### Candidates among crystals of space group P4/nmm that contain selenium for a required volume per atom

The question is which of 9 crystals of space group P4/nmm that contain selenium has a volume per atom of 28.73 Å³, within 0.50 Å³. Candidates were calculated one after another with PET-OMat-S using UPET 0.3.1.

Each candidate's mean atomic mass, known beforehand, is shown below.

| candidate | mean atomic mass (u) |
|---|---|
| NaAuSe | 99.6 |
| RbLiSe | 57.1 |
| Sn2TeSe | 111.0 |
| ZrSeO | 62.1 |
| Cd2TeSe | 107.8 |
| SnPbSe2 | 121.0 |
| KLiSe | 41.7 |
| NaCuSe | 55.2 |
| TaSeN | 91.3 |

Earlier results for crystals of space group P4/nmm that contain selenium show that those with a higher mean atomic mass mostly have a larger volume per atom. This relation was used to guide the choice of candidates.

The search was begun with Cd2TeSe, for which 26.44 Å³ was obtained. Too low a result led to the choice of a crystal with a higher mean atomic mass, namely SnPbSe2 (121.0 u), which yielded 28.94 Å³. The result matches the target of 28.73 Å³, and the search among the crystals was ended.